We want to find the pressure at which Ru (hcp) has a Drude plasma energy of 9.00 eV, with a tolerance of 0.01 eV. To do this, we run PBEsol calculations in VASP at several settings. Keep in mind that the search is limited to the settings 0, 2.5, 5 and 10 GPa, because runs can only be carried out at these.

A first run at 10 GPa returns 9.13 eV. We started at the edge of the range of settings. That result was too high, which left only the settings on one side as candidates. Of these, 2.5 GPa came next, with a result of 8.96 eV. Drawing a straight line through the last two results, we expect the target near 4.3 GPa. We take the closest setting we can, 5 GPa, and get 9.02 eV. We were not able to reach the target within the tolerance. It lies between the results for 2.5 GPa and 5 GPa, two neighbouring settings, and no setting exists between them. The best we can report is 5 GPa, with 9.02 eV. A linear estimate places the target of 9.00 eV at about 4.2 GPa.